### A crystal with a chosen band gap among crystals of two elements

The question is which of 11 crystals of two elements reaches a band gap of 1.46 eV, within 0.20 eV. Each candidate is calculated in turn, with vdW-DF-cx in SIESTA.

The mean atomic mass is already known for each candidate:

| candidate | structure | mean atomic mass (u) |
|---|---|---|
| CsH | rock salt | 67.0 |
| CaF2 | fluorite | 26.0 |
| SrCl2 | fluorite | 52.8 |
| LiCl | rock salt | 21.2 |
| CO2 | I-42d | 14.7 |
| LaP | rock salt | 84.9 |
| RbCl | rock salt | 60.5 |
| K2Se | antifluorite | 52.4 |
| ZnSe | zinc blende | 72.2 |
| KI | rock salt | 83.0 |
| KBr | rock salt | 59.5 |

Among crystals of two elements, a higher mean atomic mass mostly goes with a smaller band gap, according to earlier results. We use this to choose the next candidate.

1. The search starts with CsH. Result: 2.59 eV.
2. Too high. So the next candidate has a higher mean atomic mass. This is ZnSe, at 72.2 u. Result: 1.52 eV.

This crystal is the one sought. The search ends.